Finding a target density within crystals that contain sulfur

The task is to find, among 11 crystals that contain sulfur, a crystal whose density is 4.83 g/cm³, within 0.10 g/cm³. Each candidate is calculated in turn with LDA as implemented in CP2K. The mean atomic mass of each candidate is already known and is listed below.

```
candidate     structure  mean atomic mass (u)
SnPb2TeS2          C2/c                120.80
GeSnSb4Te5S3         Pm                100.90
Sn4Se3S5           P3m1                 72.67
Cu4HgSe2S3           Cm                 70.89
ZnCd2S3           I-4m2                 64.40
VSnS4              C2/m                 49.65
MgZn2CdSe2S2         Cm                 61.19
Fe2Sb2PS             Pm                 69.71
Zn2CdTe2S            Cm                 88.40
Sb4Te2Se3S           Pm                101.12
Ti2Sn2SeS7         P3m1                 53.05
```

In crystals that contain sulfur, as earlier results show, those with a higher mean atomic mass mostly also have a higher density. The search is directed accordingly.

The first candidate is SnPb2TeS2, with a density of 7.56 g/cm³.

Because this is too high, the search moves to ZnCd2S3, a crystal with a lower mean atomic mass of 64.40 u. Its result is 4.78 g/cm³.

This crystal is therefore the one that was sought, and the search ends after two runs.